The aim is to find the share of Ge replaced by Si at which FeRhGe (P-62m) attains a maximum atomic spin moment of 2.727 μB (tolerance 0.009 μB). Calculations with PBEsol in VASP are used to answer this. The admissible settings are limited to 0, 33.3, 66.7 and 100 %.

The run at 33.3 % returns 2.661 μB.
Being too low, the result calls for a second run to establish the direction. At 100 %, the value is 2.549 μB.
The previous step having gone the wrong way, the run at 0 %, on the opposite side, follows. It returns 2.721 μB.
With this result inside the tolerance, the search stops.